Out of 10 crystals of space group P4/mmm, we want the one with a maximum zone-centre phonon frequency without LO shift of 235 cm⁻¹, within 10 cm⁻¹. Calculations use PBE in VASP and treat one candidate at a time. The table below lists the mean nearest-neighbour distance for each candidate, taken from earlier calculations.

```
candidate   mean nearest-neighbour distance (Å)
KTlI2                                    3.7337
Pb6TeSe2S3                               3.0326
Ga2Ru                                    2.5623
NaLaSbI                                  3.2420
AlCo2Ir                                  2.5016
Al3Ni2Rh                                 2.5276
Ga2Fe                                    2.5536
NiRuSi2                                  2.4791
Al2NiRu                                  2.5599
AlGa3                                    2.9019
```

In earlier work on crystals of space group P4/mmm, crystals with a larger mean nearest-neighbour distance mostly had a lower maximum zone-centre phonon frequency without LO shift. We rely on this trend, within crystals of space group P4/mmm, to pick the next candidate.

The first candidate is NiRuSi2, and its maximum zone-centre phonon frequency without LO shift comes out as 428 cm⁻¹. The value exceeds the target. Next is NaLaSbI, with a larger mean nearest-neighbour distance, namely 3.2420 Å. The calculation gives 116 cm⁻¹. From the last two results, a linear estimate gives a mean nearest-neighbour distance of about 2.9510 Å. Among the crystals not yet calculated, AlGa3 is closest with 2.9019 Å. Its result is 220 cm⁻¹. The result is below target, so Al2NiRu, with a smaller mean nearest-neighbour distance of 2.5599 Å, is next. It gives 372 cm⁻¹. The value exceeds the target, so Ga2Ru, with a larger mean nearest-neighbour distance of 2.5623 Å, comes next and gives 267 cm⁻¹. At this point the search has to stop. We were aiming for 235 cm⁻¹, and the rule we followed, together with what the calculations gave, narrows the mean nearest-neighbour distance to between 2.5623 Å and 2.9019 Å. No untried candidate sits in that interval. Of all five runs, the one for AlGa3 came nearest, at 220 cm⁻¹.